The question is at which biaxial strain in the (0001) plane the minimum direct gap of WMoSeS3 (P3m1) reaches 1.51 eV, within 0.01 eV. I answered it with GFN1-xTB calculations in tblite. We can only run at -0.5, 0, +0.5 and +1 %, which means the closest match among those is the best we can report.

At 0 %, the first calculation comes out at 1.59 eV.

That's too high, and from one run there's no telling which way to go, so the second run is at −0.5 %. It gives 1.66 eV.

A straight-line fit to the last two runs points to about +0.57 %. The nearest setting is +0.5 %, with a result of 1.53 eV.

Right direction, not enough distance. Going further to +1 % gives 1.47 eV.

That's where the search stops, with no setting inside the tolerance. The target, 1.51 eV, lies between what +0.5 % and +1 % give, and those two are neighbours. +0.5 % is the closer of the pair at 1.53 eV, and linear interpolation puts the crossing near +0.67 %.

All of the runs mentioned so far are collected here, oldest first:

```
strain (%)  minimum direct gap (eV)
0                              1.59
−0.5                           1.66
0.5                            1.53
1                              1.47
```